## Finding the strain along [11-20] under uniaxial stress at which Al4NiPt3 (R3) reaches a target volume per atom

To find the strain along [11-20] under uniaxial stress that brings the volume per atom of Al4NiPt3 (R3) to 14.209 Å³ (tolerance 0.010 Å³), we ran a series of PET-OMat-S calculations in UPET. Within this study, runs can be made at -1.5, 0, +1.5 and +3 % and at no other setting.

We started at +3 %, which gives 14.444 Å³. At this stage the result was too high. It is known that stretching a crystal usually gives it more volume, so 0 % was chosen next, giving 14.280 Å³. A straight line through the last two runs reaches the target at about -1.3 %. The nearest available setting, -1.5 %, gives 14.202 Å³. The result agrees with the target of 14.209 Å³ within the tolerance, so the search stopped here.